Worked exercise: searching point defects in crystals that contain nitrogen for a given defect formation energy

We are given 13 point defects in crystals that contain nitrogen. We look for one whose defect formation energy equals −2.40 eV to within 0.10 eV. Each candidate is calculated separately with PET-MAD-S 1.6 in UPET. We already know the outward shift of the neighbours for every candidate from earlier calculations. They are collected in the following table.

\begin{tabular}{lrrr}
\hline
candidate & crystal structure & defect & mean outward shift of neighbours (Å) \\
\hline
ScTi3N4 & Pm-3m & N vacancy (next to 2 Sc and 4 Ti), cell of 31 atoms & 0.048 \\
Sc6InN7 & C2/m & Sc vacancy (site 3 of 3), cell of 41 atoms & 0.142 \\
YSc2In2N5 & R3m & N vacancy (next to 6 Sc), cell of 29 atoms & 0.123 \\
ZrNbN2 & P-3m1 & Zr vacancy, cell of 31 atoms & 0.068 \\
Zr3HfTiN5 & R3m & N vacancy (site 1 of 5), cell of 39 atoms & 0.008 \\
HfTaN2 & P-6m2 & N vacancy, cell of 35 atoms & -0.011 \\
TaNbCN & R3m & C-on-N antisite, cell of 28 atoms & -0.067 \\
Al3InPN3 & Cm & N vacancy (site 2 of 3), cell of 23 atoms & 0.079 \\
ZrTa2Nb3N6 & Cm & N vacancy (next to 5 Nb and 1 Zr), cell of 35 atoms & -0.018 \\
Zr4Hf2CN5 & P3m1 & Zr vacancy (site 4 of 4), cell of 35 atoms & 0.087 \\
HfTi5N6 & P-3m1 & Ti vacancy (site 1 of 3), cell of 47 atoms & 0.070 \\
TiNb2Mo2N5 & P3m1 & Nb vacancy (site 2 of 2), cell of 39 atoms & 0.078 \\
Si3Ge3N8 & Cc & Si-on-Ge antisite (site 1 of 3), cell of 28 atoms & -0.077 \\
\hline
\end{tabular}

Earlier results for point defects in crystals that contain nitrogen show a trend. Those with a larger outward shift of the neighbours mostly have a higher defect formation energy. We use this to guide the choice. We start with the N vacancy in YSc2In2N5. The calculation gives 4.14 eV. That value is too high. A smaller outward shift of the neighbours should help, so we try the Si-on-Ge antisite in Si3Ge3N8 (−0.077 Å). The result is −2.44 eV. The tolerance is met. We have found the crystal after two runs.